Which biaxial strain in the (10-10) plane gives ScGaN2 (R-3m) the volume per atom I want

I wanted the biaxial strain in the (10-10) plane at which ScGaN2 (R-3m) has a volume per atom of 10.73 Å³, to within 0.01 Å³. To find it, I ran PET-OMat-S in UPET 0.3.1. The only settings available for runs are -0.5, 0, +0.5 and +1 %.

At 0 % the result is 10.67 Å³.

The result so far is too low. Since stretching a crystal usually gives it more volume, I moved to +0.5 %, which gives 10.73 Å³.

The target of 10.73 Å³ is met within the tolerance, and the search stops.